Share of In replaced by Y needed for a chosen density in In2O3 (R-3c)

This search finds the share of In replaced by Y for which the density of In2O3 (R-3c) equals 5.658 g/cm³ within 0.100 g/cm³. Calculations: PBEsol, the unnamed code. Calculations exist for 0, 25, 50, 75 and 100 % and for no other settings.

A first calculation at 50 % returns 6.195 g/cm³.

That is too high. We need a second point to see the trend and choose 100 %. The result is 5.251 g/cm³.

A straight line through the last two points gives about 78 %. The nearest available setting is 75 %. It yields 5.699 g/cm³.

This lies within the tolerance of the target. The search took three runs.